The question is which of 13 crystals of space group F-43m has a transverse speed of sound of 3.25 km/s, within 0.08 km/s. The transverse speed of sound is calculated for one candidate at a time with PET-OMat-S in UPET 0.3.1.

Below, the candidates are listed with their volume per atom, taken from earlier calculations.

| candidate | volume per atom (Å³) |
|---|---|
| LaMgAlAu | 23.15 |
| VAl4HgSe8 | 22.98 |
| TiCo4W | 12.06 |
| Fe2CoGe | 11.67 |
| Fe2CoPb | 14.16 |
| TiIrWMo | 15.45 |
| ZrHfAlPd | 18.66 |
| Fe2CoSn | 13.31 |
| CoW2Si | 13.96 |
| MgCo4NiO8 | 9.62 |
| YMgAuPb | 23.66 |
| LiNdMgHg | 24.26 |
| InMo4Se8 | 21.76 |

For crystals of space group F-43m, earlier results suggest that a larger volume per atom mostly goes with a lower transverse speed of sound, and the choice of candidates follows this.

I start with LaMgAlAu, which gives 1.41 km/s. The value falls short, so I move to Fe2CoGe, where the volume per atom is smaller (11.67 Å³). It gives 3.12 km/s. The last two results, on a straight line, call for a volume per atom near 10.80 Å³. MgCo4NiO8 comes closest with 9.62 Å³ and gives 3.26 km/s. This is the crystal that was looked for, so the search ends here.